At which strain along [100] under uniaxial stress does ReW2MoS8 (Pmm2) reach a volume per atom of 17.232 Å³, within 0.010 Å³? Runs with PBE+D3(BJ) in the unnamed plane-wave code answer this. The grid of settings is fixed at -0.75, 0, +0.75 and +1.5 %, so every run has to use one of these.

The first calculation, at +0.75 %, returns 17.367 Å³. As stretching a crystal usually gives it more volume, a value that is too high calls for a step toward 0 %. That run gives 17.291 Å³. Straight-line estimate: −0.58 %. Next run at −0.75 %, the nearest available, returns 17.225 Å³. This result is close enough to 17.232 Å³, and the search ends.

All runs described above are listed below in the order they were made.

| strain (%) | volume per atom (Å³) |
|---|---|
| 0.75 | 17.367 |
| 0 | 17.291 |
| −0.75 | 17.225 |